**Identifying which of the crystals that contain chlorine meets a set density**

This search looked for a crystal among 12 crystals that contain chlorine whose density was 2.642 g/cm³ to within 0.100 g/cm³. Each candidate was calculated separately with PBE in VASP. Values of mean atomic mass, available in advance for all candidates, are listed here.

\begin{tabular}{lrr}
\hline
candidate & structure & mean atomic mass (u) \\
\hline
WBr4Cl2 & Cmmm & 82 \\
SmTa3Cl2 & I4/mmm & 127 \\
Ca2BeCl6 & Fm-3m & 34 \\
SnCl3 & ReO3 type & 56 \\
Mg3Cl & Cu3Au type & 27 \\
RbLa2Cl2 & P-3m1 & 87 \\
AgPbCl4 & P4/mmm & 76 \\
KZrCl3 & cubic perovskite & 47 \\
LiMg3Cl6 & P-31m & 29 \\
SnCl3 & Cu3Au type & 56 \\
SeBr2Cl6 & Fm-3m & 50 \\
CsCdCl2 & P4/mmm & 79 \\
\hline
\end{tabular}

The choice was guided by earlier results for crystals that contain chlorine: in most of them, a higher mean atomic mass came with a higher density. Starting with KZrCl3, the result was 2.926 g/cm³. To bring the value down toward the target, Ca2BeCl6 was taken next for its lower mean atomic mass of 34 u. The result was 2.628 g/cm³. The target was met by Ca2BeCl6, at 2.628 g/cm³, after two runs in total.